This section describes a search: at which strain along [001] under uniaxial stress does the transverse strain of SnO2 (rutile) come to 1.1 %, within 0.1 %? The calculations were done with PBEsol, using the unnamed code. The choice is limited to -3, -1.5, +1.5 and +3 %. Runs at other settings are not possible.

The search begins at +3 %, with a result of -1.1 %. The result so far is too low, and a crystal that is stretched in one direction usually shrinks across it. On that basis the search continues with -1.5 %, which returns 0.6 %. A linear estimate from the last two runs puts the target near -2.8 %. We run at -3 %, the closest setting available, and get 1.1 %. The result lies within the tolerance, which completes the search after three runs.